The question here is which strain along [0001] under uniaxial stress brings the density of BiTeCl (P6_3mc) to 6.213 g/cm³, with a tolerance of 0.006 g/cm³. The runs were done with r2SCAN+D3(BJ) in VASP. The set of possible settings is limited to -0.75, 0, +0.75 and +1.5 %.

We start at 0 % and obtain 6.229 g/cm³. The current result is too high. We know that stretching a crystal usually lowers its density, so we move to +1.5 %, and the value there is 6.169 g/cm³.

A straight line through the last two runs reaches the target at about +0.40 %. The nearest available setting is +0.75 %, which gives 6.199 g/cm³. No setting meets the target of 6.213 g/cm³. The neighbouring settings 0 % and +0.75 % give results on either side of it, but neither falls within the tolerance. The closer one is +0.75 %, with 6.199 g/cm³. A straight line between the two results reaches the target at about +0.40 %.